The density of Pb2CBr2O3 (P4/mbm) is to be brought to 6.9 g/cm³, within 0.1 g/cm³, by varying the pressure. Each run is a PET-MAD-S 1.6 calculation in UPET. Only the settings 0, 2.5, 5 and 7.5 GPa are available for runs.

The first run, at 0 GPa, gives 6.6 g/cm³.

The result so far is too low. As pressure raises the density, the search moves to 2.5 GPa, which yields 6.9 g/cm³. That is within the tolerance. The search stops here, after two runs.